Candidates from a set of 12 crystals of two elements are calculated in turn, with MACE-MPA-0 in MACE 0.3.16, until one has a transverse speed of sound within 0.100 km/s of 1.837 km/s.

For each candidate, the volume per atom is already available from previous calculations.

| candidate | volume per atom (Å³) |
|---|---|
| YAu (CsCl type) | 23.5 |
| TiAl3 (I4/mmm) | 15.6 |
| Fe2Ni3 (R-3m) | 11.3 |
| Al2Co (P4/mmm) | 14.7 |
| InN (zinc blende) | 16.2 |
| LuAg (CsCl type) | 22.7 |
| ScS (rock salt) | 17.6 |
| TiMo2 (CdI2 type) | 15.8 |
| MnFe2 (P-3m1) | 11.3 |
| NbGe2 (Fddd) | 16.4 |
| InBi (zinc blende) | 39.2 |
| CuIr (P4/mmm) | 13.3 |

Earlier results for crystals of two elements show that those with a larger volume per atom mostly have a lower transverse speed of sound. This guides the choice.

The search starts with NbGe2, which gives 3.717 km/s. A value above the target calls for a larger volume per atom. The choice is YAu, whose volume per atom is 23.5 Å³, and its result is 1.807 km/s. The result matches the target of 1.837 km/s within the tolerance. This crystal is the one looked for.